# Among crystals that contain indium: a crystal with a specified Young's modulus

One candidate at a time, the Young's modulus of 13 crystals that contain indium is calculated with MACE-MPA-0+D3(BJ) in MACE 0.3.16 until one comes to 263.8 GPa within 9.0 GPa.

For each candidate, the volume per atom from earlier calculations is as follows.

| candidate | structure | volume per atom (Å³) |
|---|---|---|
| GaIn3Te2SeS | P3m1 | 30.391 |
| Lu2InSbO6 | R3 | 13.639 |
| In4TeSe2S | Pm | 30.580 |
| In4As2PN | I-4 | 23.752 |
| In2GeSnO7 | Cm | 13.998 |
| Al3Ga5In2N10 | Pm | 9.734 |
| LaSc4InN6 | C2/m | 12.562 |
| AlGaIn8As10 | Cm | 27.468 |
| Ga3In3Sb4As2 | Cm | 29.531 |
| InS | P6_3/mmc | 27.120 |
| InP | wurtzite | 25.886 |
| In4PN3 | P-43m | 17.591 |
| GaInCdSe4 | I-4 | 27.042 |

For crystals that contain indium, earlier data link a larger volume per atom to a lower Young's modulus in most cases, and this steers the selection.

1. Candidate one is In4PN3: 98.4 GPa.
2. Too low, so the search moves to a smaller volume per atom and takes Al3Ga5In2N10, with 9.734 Å³. The result is 311.8 GPa.
3. The straight line through the two latest results meets the target at a volume per atom near 11.501 Å³. The next candidate, LaSc4InN6 (12.562 Å³), returns 266.1 GPa.

This crystal is the one sought, and the search ends.